# Matching a target maximum zone-centre phonon frequency without LO shift within crystals of space group Amm2

We search among 9 crystals of space group Amm2 for a crystal with a maximum zone-centre phonon frequency without LO shift of 714.03 cm⁻¹, within 10.00 cm⁻¹. We calculate the maximum zone-centre phonon frequency without LO shift for one candidate at a time with MACE-MPA-0 in MACE.

The table below gives the mean nearest-neighbour distance of every candidate from earlier calculations.

```
candidate      mean nearest-neighbour distance (Å)
ZrHf2TaO8                                     2.04
Nb3CN2                                        2.10
TiWMoSi3                                      2.63
VMnB2                                         1.98
Ni2PdPt3Si3                                   2.40
BaZr3Pb2O9                                    2.17
La2YAlO6                                      2.14
Ca3LaTaAl3O12                                 2.01
BaTi2SnO6                                     2.00
```

The choice of candidates follows a trend seen in earlier results for crystals of space group Amm2. In these, a larger mean nearest-neighbour distance usually comes with a lower maximum zone-centre phonon frequency without LO shift.

The first candidate is Ca3LaTaAl3O12, whose maximum zone-centre phonon frequency without LO shift comes out at 827.28 cm⁻¹.

Since the result is too high, the next candidate has a larger mean nearest-neighbour distance. BaZr3Pb2O9 (2.17 Å) gives 718.63 cm⁻¹.

The value matches the target of 714.03 cm⁻¹ within the tolerance, so this crystal ends the search after two runs.